Target: a density of 5.61 g/cm³ (tolerance 0.01 g/cm³) for BaSrTe2O6 (Pm), adjusted through the biaxial strain in the (001) plane. Method: LDA, VASP. The computed settings are restricted to 0, +1, +2 and +3 %.

Starting at 0 %, the calculation gives 5.78 g/cm³. The result is too high. The side of the next step is fixed by the fact that stretching a crystal usually lowers its density, and the run at +2 % gave 5.63 g/cm³.

The value approached the target but did not reach it. The next run, at +3 %, yields 5.56 g/cm³. The target of 5.61 g/cm³ lies between the results for the neighbouring settings +2 % and +3 %, but neither is within the tolerance. The closest is +2 %, with 5.63 g/cm³. Linear interpolation between the two results reaches the target at about +2.3 %.